Exercise: which of 10 films with (11-20) faces has an electron affinity of 3.131 eV, within 0.080 eV? The electron affinity is calculated with HSE03 in VASP, one candidate at a time. Before these calculations, the crystal structures were relaxed with PBE. From earlier calculations, the candidates have the following values of band gap.

```
candidate,crystal structure,film,band gap (eV)
Sn2TeSe(11-20),R-3m,8.8 Å,1.0
AlBN2(11-20),R3m,7.2 Å,2.8
Sc2CS(11-20),P3m1,5.7 Å,1.5
CdZnS2(11-20),R3m,4.0 Å,3.2
Hg2SeS(11-20),P3m1,8.7 Å,1.4
Al2In2AsP3(11-20),–,"8 Å, As at the surface",1.9
Al5As4P(11-20),R3m,4.0 Å,2.5
SiC(11-20),P-6m2,7.7 Å,1.3
MgSnN2(11-20),P3m1,5.2 Å,0.9
Be3Se2S(11-20),–,"11 Å, S at the surface",3.8
```

For films with (11-20) faces, earlier results show that those with a larger band gap mostly have a smaller electron affinity, so the choice follows band gap.

First, Hg2SeS(11-20). Its electron affinity comes out as 4.627 eV.

This is too high, so a crystal with a larger band gap comes next: CdZnS2(11-20), with a band gap of 3.2 eV. It gives 3.417 eV.

A linear estimate places the target at about 3.6 eV in band gap. Of the remaining crystals, Be3Se2S(11-20) (3.8 eV) is nearest. Result: 2.684 eV.

After three runs, the search for 3.131 eV stops without a match. The results and the search rule require a band gap between 3.2 eV and 3.8 eV, and none of the remaining candidates lies in that interval. The nearest value found was 3.417 eV, for CdZnS2(11-20).